For ZrTe (Pnma), we searched for the strain along [100] under uniaxial stress at which the mean nearest-neighbour distance equals 2.8948 Å to within 0.0005 Å, using PBE as implemented in VASP 6.6.1. Runs could be performed only at -0.5, 0, +0.5 and +1 %.

The search begins at 0 %, with a result of 2.8881 Å.
Our value is too low. We know that stretching a crystal usually moves its atoms apart, so the next setting to try is +0.5 %, and it yields 2.8913 Å.
The linear estimate based on the last two runs is about +1.05 %. At +1 %, the nearest setting available, the result is 2.8945 Å.
With this, the target of 2.8948 Å is met within the tolerance, and the search is finished after three runs.

To make the procedure easier to follow, the runs described above are listed here in the order they were made.

```
strain (%)  mean nearest-neighbour distance (Å)
0                                        2.8881
0.5                                      2.8913
1                                        2.8945
```